Problem: find one of 13 crystals that contain bismuth with a formation energy of -1.686 eV/atom, allowing 0.090 eV/atom. Calculations use PBE in VASP 6.6.1, one candidate at a time.

The mean nearest-neighbour distance of each candidate is known from earlier calculations and is listed below.

```
candidate            mean nearest-neighbour distance (Å)
Sc2GaBBi4 (P3m1)                                    2.69
Al4BiAs3O12 (R3m)                                   1.86
Sr2Bi2BrClO4 (Amm2)                                 2.51
Sr2ZnBi2 (Ibam)                                     3.03
VBi2PO8 (I-4)                                       1.78
Al3In3Bi2SbAs3 (Cm)                                 2.67
LaGa2BiO6 (P-3m1)                                   2.04
KLaBi (I4/mmm)                                      3.51
Mn4Bi3As (P-6m2)                                    2.75
CaMg2Bi2 (P-3m1)                                    3.03
Ba2Mn2BiSb3 (I4mm)                                  3.07
BiF3 (Fm-3m)                                        2.50
Mn3BiO8 (R-3m)                                      1.95
```

For crystals that contain bismuth, earlier results indicate that the formation energy is mostly higher where the mean nearest-neighbour distance is larger. The choice of candidates follows this trend.

A first calculation, for Sc2GaBBi4, yields a formation energy of 0.233 eV/atom. The value exceeds the target, so the choice moves to a smaller mean nearest-neighbour distance. Al4BiAs3O12 (1.86 Å) gives -2.027 eV/atom. The line through the two most recent results reaches the target near a mean nearest-neighbour distance of 1.99 Å. We take Mn3BiO8 (1.95 Å) and obtain -1.468 eV/atom. Result: no crystal found. The target was -1.686 eV/atom, and by the guiding rule the mean nearest-neighbour distance of a suitable crystal should lie between 1.86 Å and 1.95 Å. None of the candidates not yet tried has mean nearest-neighbour distance in this interval. The nearest value obtained was -1.468 eV/atom, for Mn3BiO8.